# A crystal with a chosen density of states near the Fermi level from among crystals that contain tungsten

Among 11 crystals that contain tungsten, we look for a density of states near the Fermi level of 1.081 states/eV per atom, allowing 0.030 states/eV per atom. Candidates are calculated one after another with PBEsol in GPAW 26.7.0.

From earlier calculations, the candidates have the following values of mean nearest-neighbour distance.

```
candidate   structure  mean nearest-neighbour distance (Å)
W3Mo3B2P2        Amm2                               2.2561
WMo4C5           Amm2                               2.1793
Zn3W       Cu3Au type                               2.6898
V4WCN4           P3m1                               2.0690
PtW            P4/mmm                               2.7115
PtW2         fluorite                               2.6046
TaW              R-3m                               2.8168
WB2            P6/mmm                               1.9605
Al3WN4          P-6m2                               2.0562
AgW3             Cmmm                               2.7099
TaW3CN3          P3m1                               2.1790
```

Since earlier results for crystals that contain tungsten mostly pair a larger mean nearest-neighbour distance with a higher density of states near the Fermi level, we choose candidates accordingly.

TaW3CN3 comes first, and its density of states near the Fermi level is 0.376 states/eV per atom. The value is too low, and PtW, having a larger mean nearest-neighbour distance of 2.7115 Å, is therefore examined. It gives 0.717 states/eV per atom. Since the value falls short, we try TaW, whose mean nearest-neighbour distance is larger at 2.8168 Å. It gives 1.098 states/eV per atom. This crystal fits the search, and no further candidates need to be checked.